For BP (zinc blende), the thickness of a film with (110) faces is sought at which the ionisation energy comes to 5.551 eV within 0.010 eV. The runs use PBE in VASP 6.6.1. Calculations are available only at the following settings: 6.4, 11.3, 16.1 and 20.9 Å.

At 20.9 Å, the first run yields 5.475 eV. A value that is too low at an extreme setting leaves one direction open. The search moves to 16.1 Å, which gives 5.488 eV.

The direction was right and the distance too short. At 6.4 Å, the value is 5.766 eV. With the target between the values at 6.4 Å and 16.1 Å, the search moves to 11.3 Å, which gives 5.545 eV. The target of 5.551 eV is thus met within the tolerance, and the search stops here.

The complete sequence of runs is summarised below.

\begin{tabular}{lr}
\hline
thickness (Å) & ionisation energy (eV) \\
\hline
20.9 & 5.475 \\
16.1 & 5.488 \\
6.4 & 5.766 \\
11.3 & 5.545 \\
\hline
\end{tabular}